Task: find the biaxial strain in the (0001) plane at which TaNbN2 (P-6m2) has a Fermi velocity of 4.13 ×10⁵ m/s, give or take 0.03 ×10⁵ m/s. Each run uses PBE in GPAW 26.7.0. Runs are only possible at -2, -1, 0, +1 and +2 %.

We start at 0 %. The result is 4.28 ×10⁵ m/s. The value is above the target. To find out which way to move, we add a run at +1 %. This gives 4.45 ×10⁵ m/s. A linear estimate from the last two points puts the target near −0.9 %. We run at −1 %, the closest setting on offer, and get 4.12 ×10⁵ m/s. This is within the tolerance, so the search ends.